Using PBE in Quantum ESPRESSO, we searched for the strain along [11-20] under uniaxial stress at which the uniaxial stress of HfTi4CN4 (R3m) equalled -4.46 GPa within 0.90 GPa. The available settings were -2, -1, +1 and +2 %, and no calculations were made between or beyond them.

We began at -2 % and obtained -8.91 GPa. At this stage the value was too low. It is known that more stretching needs more tensile stress. The search therefore continued with +1 %, and the result was 4.18 GPa. According to a straight line through the two latest points, the target lay near -1.0 %. A run at -1 %, as close to this as possible, gave -4.36 GPa. This was within the tolerance of the target, and the search ended after three runs.